Matching a target density within crystals of three elements

Question: which of 12 crystals of three elements reaches a density of 6.51 g/cm³, within 0.30 g/cm³? I answer it one calculation at a time, with MACE-MPA-0 in MACE 0.3.16. Each candidate with its known mean atomic mass:

<table>
<tr><th>candidate</th><th>structure</th><th>mean atomic mass (u)</th></tr>
<tr><td>Al5Sb2P3</td><td>C2</td><td>47.1</td></tr>
<tr><td>PdBiSe</td><td>P2_13</td><td>131.5</td></tr>
<tr><td>Li4ICl3</td><td>R-3m</td><td>32.6</td></tr>
<tr><td>Al2CuAg</td><td>P4mm</td><td>56.3</td></tr>
<tr><td>In2CdO4</td><td>spinel</td><td>58.0</td></tr>
<tr><td>CoNi2Si6</td><td>Immm</td><td>38.3</td></tr>
<tr><td>HfSn3Se8</td><td>P1</td><td>97.2</td></tr>
<tr><td>YIn2N3</td><td>P-3m1</td><td>60.1</td></tr>
<tr><td>Nb2WMo</td><td>Pmm2</td><td>116.4</td></tr>
<tr><td>Si3Sn3N8</td><td>Cc</td><td>39.5</td></tr>
<tr><td>KCu4Se3</td><td>P4/mmm</td><td>66.3</td></tr>
<tr><td>NaLiSe</td><td>half-Heusler</td><td>36.3</td></tr>
</table>

Among crystals of three elements, a higher mean atomic mass has mostly gone with a higher density in earlier results. This guides my choice.

First candidate: Nb2WMo. Result: 11.43 g/cm³. Too high. Moving to a lower mean atomic mass, the next choice is Al2CuAg (56.3 u), which yields 6.13 g/cm³. A linear estimate gives a mean atomic mass of about 60.6 u. Among the remaining candidates, YIn2N3 is closest with 60.1 u. It gives 7.28 g/cm³. That is above the target. Next is In2CdO4, with a lower mean atomic mass of 58.0 u. Result: 6.66 g/cm³. So this is the one, and I stop here.